**Worked example: which pressure yields the wanted change in volume per atom for W2Mo2Se5S3 (P3m1)**

Exercise: find the pressure for which the change in volume per atom of W2Mo2Se5S3 (P3m1) equals −6.029 % to within 0.300 %. We use GFN1-xTB, as implemented in tblite. The allowed settings are 2, 4, 6 and 8 GPa, and no others.

Start with a run at 6 GPa. This gives −8.221 %. That is too low. A single point does not show the trend. A run at 4 GPa gives −6.044 %. That is close enough to −6.029 %. No further run is needed.